Among 12 crystals that contain cobalt, one with a density of states at the Fermi level of 0.593 states/eV per atom, within 0.040 states/eV per atom, is sought. Calculations with PBE in the unnamed plane-wave code are run one candidate at a time.

The table below shows the mean nearest-neighbour distance for each candidate. The values come from earlier calculations.

```
candidate   structure  mean nearest-neighbour distance (Å)
Al2CoIr          P2_1                                2.440
CoSi2          I4/mmm                                2.338
Co2PdPtSi4         Pm                                2.326
MgCoAu           Amm2                                2.605
Fe2Co2Ni         I4mm                                2.473
CoPtSiGe           Pm                                2.383
Co3Ni2Pd5        Cmmm                                2.640
CoTe        NiAs type                                2.618
FeCoPt2        P4/mmm                                2.683
FeCo4Pt3       I4/mmm                                2.635
Co3PtSi3Ge         Pm                                2.315
CoSn        NiAs type                                2.551
```

Among crystals that contain cobalt, a larger mean nearest-neighbour distance mostly goes with a higher density of states at the Fermi level. This follows from earlier results and guides the search.

The search begins with CoTe. Its density of states at the Fermi level is 0.854 states/eV per atom. Since the value is too high, we move to a smaller mean nearest-neighbour distance. The candidate is CoSn (2.551 Å), which gives 0.713 states/eV per atom. A straight line through the last two results puts the target at a mean nearest-neighbour distance of about 2.494 Å. Of the candidates left, Fe2Co2Ni comes nearest, with 2.473 Å. It gives 0.842 states/eV per atom. Fe2Co2Ni does not follow the rule of thumb. Its result lies further from the target, which shows that the mean nearest-neighbour distance is not all that counts. The search continues. Since the value is too high, we move to a smaller mean nearest-neighbour distance. The candidate is CoPtSiGe (2.383 Å), which gives 0.203 states/eV per atom. By a linear estimate, the target needs a mean nearest-neighbour distance of about 2.438 Å. Among the remaining crystals, Al2CoIr is closest at 2.440 Å. Its result is 0.571 states/eV per atom. The result is close enough to the target of 0.593 states/eV per atom. This crystal is the answer, found after five runs.